## Which biaxial strain in the (0001) plane brings TaMoSe2S2 (P3m1) to the target mean nearest-neighbour distance?

Here we search for the biaxial strain in the (0001) plane at which the mean nearest-neighbour distance of TaMoSe2S2 (P3m1) equals 2.4473 Å to within 0.0010 Å, using PBE+D3(BJ) in VASP 6.6.1. The settings we can compute are limited to -4.5, -3, -1.5 and 0 %.

Our first run is at -1.5 % and gives 2.4661 Å. So far the result is too high. We know that stretching a crystal usually moves its atoms apart, and that points the search toward -4.5 %. The run with -4.5 % gave 2.4479 Å. That is inside the tolerance for a target of 2.4473 Å, so we stop after two runs.